For AlGaAsN (Pmm2), we search for the biaxial strain in the (001) plane that brings the density to 4.553 g/cm³. A result within 0.004 g/cm³ counts as a match. The method is PBE, and the program is CP2K. Only the following settings are possible for the runs: 0, +0.75, +1.5 and +2.25 %.

The first result, at 0 %, is 4.609 g/cm³. The result was too high, so the setting had to change. From physics, stretching a crystal usually lowers its density. This points to +0.75 %, which gave 4.580 g/cm³. The last two runs give a linear estimate of about +1.45 %. The nearest available setting is +1.5 %. It gives 4.553 g/cm³. This is within the tolerance, and the search is finished.